The question is which biaxial strain in the (0001) plane brings the volume per atom of CaSb2O6 (P-31m) to 13.02 Å³, within 0.04 Å³. It is answered by rev-vdW-DF2 calculations carried out with VASP. Runs are available at -4.5, -3, -1.5 and 0 % and at no intermediate or further settings.

The first calculation is done at 0 % and gives 13.52 Å³. The result so far is too high. Since stretching a crystal usually gives it more volume, the next run used -1.5 %, which gave 13.33 Å³. A straight line through the last two runs reaches the target at about -3.9 %. The nearest available setting is -4.5 %, which gives 12.94 Å³. The results at -4.5 % and -1.5 % enclose the target. A run at -3 %, which lies between these settings, gives 13.13 Å³. Since -4.5 % and -3 % are neighbours and their results bracket 13.02 Å³ without either falling within the tolerance, no setting satisfies the search. The nearest result, 12.94 Å³, belongs to -4.5 %. By linear interpolation the target would be reached at about -3.9 %.